I wanted the biaxial strain in the (0001) plane at which Ti5C2N3 (R-3m) has a mean nearest-neighbour distance of 2.119 Å, to within 0.002 Å. To find it, I ran PBEsol in VASP. I have -2, -1, 0, +1 and +2 % to choose from when setting up runs, and nothing in between.

I started at 0 %, which gives 2.109 Å. The result so far is too low. Since stretching a crystal usually moves its atoms apart, I moved to +1 %, which gives 2.119 Å. This meets the target of 2.119 Å within the tolerance, and I stopped after two runs.